### Selection of a crystal from crystals that contain hafnium for a set maximum zone-centre phonon frequency without LO shift

The aim was to find which of 13 crystals that contain hafnium had a maximum zone-centre phonon frequency without LO shift of 931.5 cm⁻¹, within 20.0 cm⁻¹. The maximum zone-centre phonon frequency without LO shift was calculated with PET-MAD-S 1.6 in UPET 0.3.1 for one candidate at a time.

The table below gives the mean nearest-neighbour distance of every candidate, as known from previous calculations.

```
candidate,structure,mean nearest-neighbour distance (Å)
ZrHf2TiN4,I-4m2,2.2262
HfSi4GeN8,R3m,1.8609
SrHfBi2Sb2,Aem2,3.0680
HfTi2WO8,Pmm2,1.8861
HfTi4NbC6,P3m1,2.1995
HfGe5N8,R-3m,1.9370
Hf2NbVSi4,Pmmm,2.5775
HfTiMo2N4,P2/m,2.1792
HfTa2NbC4,I4/mmm,2.2471
HfNbMo2N4,P2/m,2.2067
ZrHf2Ti2N5,I4/mmm,2.1876
Hf2Nb2VC5,R3m,2.2248
Hf2Pb2P3Cl3,P-6m2,2.7175
```

Among crystals that contain hafnium, a larger mean nearest-neighbour distance had been found mostly to go with a lower maximum zone-centre phonon frequency without LO shift in earlier results. The search made use of this trend.

Hf2Nb2VC5 was calculated first, and its maximum zone-centre phonon frequency without LO shift was found to be 681.2 cm⁻¹.

To raise the result, a candidate with a smaller mean nearest-neighbour distance was selected, namely HfSi4GeN8 (1.8609 Å). It gave 934.3 cm⁻¹.

The value agreed with the target of 931.5 cm⁻¹, so this crystal was taken as the one sought.